The aim was to find the biaxial strain in its plane at which the film height of ReWMo2S8 (single layer) reached 3.106 Å, within 0.004 Å. Calculations with GFN1-xTB in tblite were used to answer this. The workflow allowed runs at -2.4, -1.2, 0, +1.2 and +2.4 % and at no other settings.

A first calculation was made at 0 %. The result was 3.128 Å.

The value was above the target. Since one run gave no direction, a second run followed at +2.4 %, giving 3.085 Å.

The last two runs, joined by a straight line, pointed to about +1.2 %. At +1.2 %, the closest available setting, the result was 3.106 Å.

This was within the tolerance of the target, and the search ended after three runs.

Each run from the steps above appears in the table below, listed in the order of execution.

```
strain (%)	height (Å)
0	3.128
2.4	3.085
1.2	3.106
```